**Selection from crystals of space group R3c that contain oxygen by shear modulus**

Calculations with SevenNet-l3i5 in SevenNet are performed on one candidate at a time to find which of 15 crystals of space group R3c that contain oxygen has a shear modulus of 95.17 GPa, within 2.00 GPa. The following table lists the candidates together with their mean nearest-neighbour distance, taken from earlier calculations.

```
candidate  mean nearest-neighbour distance (Å)
PbGeO3                                    2.08
ScAlO3                                    1.93
GdGaO3                                    2.03
ZnSiO3                                    1.84
YGaO3                                     2.02
HfZnO3                                    2.00
YTiO3                                     2.07
TiAlO3                                    1.91
ScInO3                                    2.10
HfMnO3                                    2.07
AlInO3                                    1.95
ZrZnO3                                    2.03
AlGaO3                                    1.90
InFeO3                                    2.03
NiSnO3                                    2.05
```

For crystals of space group R3c that contain oxygen, it is known from earlier results that the shear modulus is mostly lower where the mean nearest-neighbour distance is larger. This relation served as a guide in the search.

The first crystal examined is InFeO3, and its shear modulus is 60.90 GPa. This result is too low, so a crystal with a smaller mean nearest-neighbour distance is taken next: AlGaO3, with a mean nearest-neighbour distance of 1.90 Å. It gives 108.26 GPa. To lower the result, a crystal with a larger mean nearest-neighbour distance is selected: AlInO3 (1.95 Å). Its calculation yields 91.93 GPa. A straight line through the last two results places the target at a mean nearest-neighbour distance of about 1.94 Å. Of the remaining candidates, ScAlO3 comes nearest (1.93 Å) and gives 95.96 GPa. This crystal meets the target within the tolerance and is thus the one being looked for.